Question for this entry: at which pressure does the lattice parameter c of NbAl3 (I4/mmm) come to 8.460 Å (within 0.010 Å)? I answer it with PBEsol runs in the unnamed code. My runs have to be done at one of 0, 5, 10 and 15 GPa.

Starting at 0 GPa, I get 8.569 Å. Result is too high. From physics, pressure usually shortens the lattice parameters. Next I ran 10 GPa, and it gave 8.370 Å.

A straight line through the last two runs reaches the target at about 5.5 GPa. The nearest setting available is 5 GPa, which gives 8.463 Å. This is within tolerance, so the search ends after three runs.